Target lattice parameter a for Na2LiS3 (Amm2): search over pressure

The search looks for the pressure that brings the lattice parameter a of Na2LiS3 (Amm2) to 5.25 Å within 0.01 Å, using PBE calculations in VASP 6.6.1. The available settings are 0, 1.5, 3 and 4.5 GPa. Runs at other settings are not possible.

A first run at 4.5 GPa yields 5.05 Å. With the value too low, the search moves toward 1.5 GPa because pressure usually shortens the lattice parameters. That run gives 5.16 Å. The last two runs give a linear estimate of about -1.0 GPa, so the next run is at 0 GPa, the nearest available setting. It gives 5.24 Å. The target is met at 0 GPa, with 5.24 Å.